Task: find the biaxial strain in the (001) plane at which GePb4C3 (P-4m2) has an in-plane stress of −2.132 GPa, give or take 0.200 GPa. Each run uses r2SCAN in VASP. Only a fixed set of settings is allowed: -2, -1, +1 and +2 %.

Run one, at −1 %, returns −1.072 GPa. The result so far is too high. Physics gives a guide here: more stretching needs more tensile stress. Following it, we choose −2 % and obtain −2.175 GPa.

The target is met, so the search finishes. If the runs are interpolated, exactly −2.132 GPa falls at about −1.96 %.